## The volume per atom of ZrSn3S8 (R-3m) versus the strain along [0001] under uniaxial stress, and where it meets the target

Which strain along [0001] under uniaxial stress brings the volume per atom of ZrSn3S8 (R-3m) to 23.192 Å³, give or take 0.030 Å³? The calculations below, done with PBEsol in VASP, settle it. Settings other than 0, +1.2, +2.4 and +3.6 % could not be run, so only those values are covered.

The first run, at +1.2 %, gives 23.294 Å³. So far the result is too high, and stretching a crystal usually gives it more volume. That points to 0 %, and running it gave 23.125 Å³. Neither 0 % nor +1.2 % gets within tolerance, although 23.192 Å³ lies between their results and no setting sits between them. Best of the two is 0 % with 23.125 Å³. Linear interpolation suggests the target corresponds to about +0.5 %.